# In-plane stress of NbO2 (I4_1/a) versus biaxial strain in the (001) plane: search for a target value

We search for the biaxial strain in the (001) plane that brings the in-plane stress of NbO2 (I4_1/a) to -1.83 GPa, within 0.40 GPa, using MACE-MPA-0 calculations in MACE. Only the settings -1.5, -0.75, +0.75 and +1.5 % are accessible to the calculations.

We start at -1.5 % and obtain -3.95 GPa. The result so far is too low. The search continues on the side indicated by the fact that more stretching needs more tensile stress, with +0.75 % giving 1.89 GPa. The last two runs, joined by a straight line, point to about -0.68 %. The nearest setting, -0.75 %, gives -1.99 GPa. This is within tolerance of the target, -1.83 GPa, and the search ends after three runs.